Target: a minimum direct gap of 0.558 eV for AlGaPN (Cm), give or take 0.010 eV. The setting to find is the biaxial strain in the (001) plane. Calculations are done with r2SCAN in VASP. The available settings are -1.6, -0.8, 0, +0.8 and +1.6 %. There are no runs at any other setting.

First run, at 0 %: 0.502 eV.

Too low, and one run alone gives no direction. At -0.8 % the result is 0.442 eV.

Draw a straight line through the last two points: it hits the target near +0.75 %. We take +0.8 %, the closest setting, and get 0.561 eV.

That is within the tolerance, so the search stops here.